Calculations with PBE in Quantum ESPRESSO 7.5 are used to determine the share of S replaced by Te at which InS (single layer) has a band gap of 1.18 eV, within 0.04 eV. Because the runs were restricted to 0, 25, 50, 75 and 100 %, intermediate settings are not considered here.

The first run, at 25 %, gives 1.76 eV.

A second run at 50 % serves to find the direction, as the first value is too high. This run yields 1.51 eV.

A straight line through the last two runs reaches the target at about 83 %. The nearest available setting is 75 %, which gives 1.32 eV.

The last two runs, joined by a straight line, point to roughly 93 %. Since 100 % is the nearest setting available, it is calculated next and gives 1.16 eV.

That value is acceptable, and the search is complete.